Question: which of these 10 crystals of space group R-3m reaches a mean nearest-neighbour distance of 2.1379 Å, within 0.0200 Å? We answer it with PBE in the unnamed code, one candidate per run.

Each candidate has a known mean atomic mass. You find it in the following table.

```
candidate   mean atomic mass (u)
LaTaP2I2                     106
Zn2CrAl3S8                    37
K4ZnAs2                       53
LaTaP2F2                      70
LaTaP2Cl2                     75
Ni3Sn2S2                      68
TiNbN2                        42
Ti5C2N3                       31
Cr7W6                        113
LaTaP2Br2                     90
```

This rule holds for crystals of space group R-3m in earlier results: if the mean atomic mass is higher, the mean nearest-neighbour distance is mostly larger too. It guides the search.

Candidate 1 is LaTaP2F2. We get a mean nearest-neighbour distance of 2.4357 Å. The result is too high. Next comes a crystal with a lower mean atomic mass. We take Zn2CrAl3S8 (37 u) and get 2.3712 Å. The value is above the target. So the next crystal should have a lower mean atomic mass. Ti5C2N3 has 31 u, and it gives 2.1318 Å. This is the crystal we were looking for.